This entry looks for a band gap of 2.536 eV, to within 0.100 eV, among 10 crystals that contain potassium, calculating one candidate at a time with PBE0@PBE in GPAW. For the structures, a prior r2SCAN relaxation was used.

For guidance, the table gives the known mean atomic mass of every candidate.

```
candidate         structure  mean atomic mass (u)
K2CdSe2O6              R-3m                  40.4
K2SeOF4                Cmcm                  31.1
CsK2P               Heusler                  60.5
KNbO3                   R3m                  36.0
K3NbSe4                 R3c                  65.8
KMgP                 P4/nmm                  31.5
KCdF3      cubic perovskite                  41.7
KLaSn2O6             P4/mmm                  51.1
KNaNb2O6                 R3                  34.4
K2SnCl6               Fm-3m                  45.5
```

Among crystals that contain potassium, a higher mean atomic mass has mostly gone with a smaller band gap in earlier results, so the choice is made with that in mind. First candidate: KLaSn2O6, with a band gap of 3.927 eV. Above target, so the next pick is CsK2P, whose mean atomic mass, 60.5 u, is higher. Result: 2.523 eV. This is the crystal we were looking for, so the search stops here.